## The pressure at which ReMoTe4 (P-6m2) reaches a target lattice parameter c

This section describes how I searched for the pressure at which the lattice parameter c of ReMoTe4 (P-6m2) equals 13.7698 Å within 0.0100 Å, with calculations at the rVV10 level in the unnamed code. Only 0, 0.5, 1 and 2 GPa can be used as settings.

I started at 0 GPa, which gives 13.8625 Å. The value so far is too high. Since pressure usually shortens the lattice parameters, I moved to 0.5 GPa, which gave 13.7652 Å. This is within the tolerance of the target, so I stopped the search here. By interpolation between the runs, the value of exactly 13.7698 Å corresponds to roughly 0.476 GPa.